## Dependence of the formation energy of ZnCd3Te4 (P-43m) on share of Te replaced by Se

For ZnCd3Te4 (P-43m), the share of Te replaced by Se is sought that gives a formation energy of -0.50 eV/atom to within 0.01 eV/atom. Each setting is evaluated with LDA in the unnamed plane-wave code. Runs can be carried out at 0, 25, 50, 75 and 100 %, and at no other settings.

For the first run, at 25 %, the value obtained is -0.40 eV/atom. This is above the target, and a single run does not show in which direction to move, so a second run is made at 0 %. It gives -0.36 eV/atom.

The previous step was in the wrong direction. A run on the opposite side, at 75 %, yields -0.50 eV/atom. This lies within the tolerance, and the search ends.